Which of these 9 crystals that contain cadmium has an effective electron mass of 0.089 mₑ, within 0.009 mₑ? We find out by calculating one candidate after another with r2SCAN in VASP. All structures were first relaxed with PBE. The calculations here then started from them.

The table lists the band gap of every candidate, taken from earlier calculations.

| candidate | band gap (eV) |
|---|---|
| Cd3HgSe2S2 (Pm) | 0.7 |
| Zn2CdHgSe4 (P-42m) | 0.7 |
| ZnCd3Se2S2 (Pm) | 1.1 |
| MgCd4O5 (R3m) | 0.3 |
| Cd3PbS4 (R3m) | 1.7 |
| Cd5SeS4 (R3m) | 1.1 |
| MgZn2CdTe2Se2 (Cmm2) | 1.4 |
| CdPbTe2 (R3m) | 1.1 |
| Cd6TeSe2S3 (P31m) | 1.0 |

In earlier results for crystals that contain cadmium, band gap and effective electron mass mostly rise together: a larger band gap, a larger effective electron mass. That tells us where to look.

1. The first run, for MgZn2CdTe2Se2, gives 0.133 mₑ.
2. The result is above the target, so we move to a smaller band gap. Cd5SeS4 has 1.1 eV and gives 0.134 mₑ.
3. The rule of thumb fails for Cd5SeS4: its result moves away from the target. The band gap is not the whole story, and we keep going. Since that is too high, we pick a crystal with a smaller band gap, namely Cd6TeSe2S3 at 1.0 eV. It gives 0.119 mₑ.
4. Too high. So next a crystal with a smaller band gap: Cd3HgSe2S2, whose band gap is 0.7 eV. It gives 0.083 mₑ.

This is the crystal that was sought, with a value matching 0.089 mₑ.